At which share of Te replaced by S does the mean nearest-neighbour distance of ZrSnTe4 (single layer) reach 2.59 Å, within 0.01 Å? Calculations with r2SCAN in VASP answer this. Only a discrete set of settings can be examined here, namely 0, 25, 50, 75 and 100 %.

We begin at 100 % and obtain 2.56 Å. The first run used a setting at one end of the available range, and its value came out too low. Only the settings on one side of it therefore remain, and the next is 50 %, which gives 2.69 Å. Between the results at 50 % and 100 % lies the target, so we calculate next at 75 %, which lies between them, and find 2.59 Å. The target of 2.59 Å is thus met within the tolerance, and the search ends.